## Screening crystals that contain potassium by Debye temperature

The question is which of the 8 crystals that contain potassium reaches a Debye temperature of 111.5 K within 9.0 K. Each candidate gets its own calculation with PET-OMAD-S in UPET. For all candidates the mean atomic mass is known in advance.

```
candidate	mean atomic mass (u)
K2Pt (antifluorite)	91.1
CsKMgTe2 (P-4m2)	90.3
K2Li2SeS (Imma)	33.9
K4Li4SeS3 (I4mm)	29.9
K2AuBi (Cmcm)	121.0
KNaHgTe2 (P-4m2)	103.6
K4Ag2AsP (Amm2)	59.8
KNbO3 (R3m)	36.0
```

Earlier results on crystals that contain potassium give a trend. Where the mean atomic mass is higher, the Debye temperature is mostly lower. The choice of candidate follows it.

First comes K4Li4SeS3, with a Debye temperature of 325.1 K.

The value is too high. So the next pick is K2Pt, whose mean atomic mass is higher, at 91.1 u. It gives 177.0 K.

A straight line through the last two results reaches the target at a mean atomic mass near 118.2 u. The closest candidate still left is K2AuBi (121.0 u), which gives 109.9 K.

This crystal is the one sought. No further candidates need checking.